# Search for a target band gap among crystals that contain phosphorus

Question: which of the 10 crystals that contain phosphorus has a band gap of 1.044 eV, within 0.050 eV? I calculate the band gap with PBE+D3 in SIESTA, one candidate at a time.

The formation energy of every candidate is known from earlier calculations. I list them here.

```
candidate            formation energy (eV/atom)
Li4PH (I4_1/a)                            -0.59
ZnCd3P8 (C222)                            -0.15
GaIn4As2P3 (R3m)                          -0.25
K4Pb2P2BrCl (Immm)                        -0.73
AlGaSbP (P3m1)                            -0.28
Ga3In2P5 (C2)                             -0.35
Ga4In2Sb4AsP (P3m1)                       -0.20
ZnCdP2O6 (R3)                             -1.53
Ga4Sb2AsP (Pm)                            -0.25
Al7BP8 (R3m)                              -0.51
```

I go by a trend from earlier results for crystals that contain phosphorus: the ones with a higher formation energy mostly have a smaller band gap. The first crystal I calculate is ZnCd3P8, with a band gap of 0.667 eV. Since the value is too low, I pick Al7BP8, whose formation energy is lower at -0.51 eV/atom. Result: 1.018 eV. This crystal meets the target of 1.044 eV, and the search is over.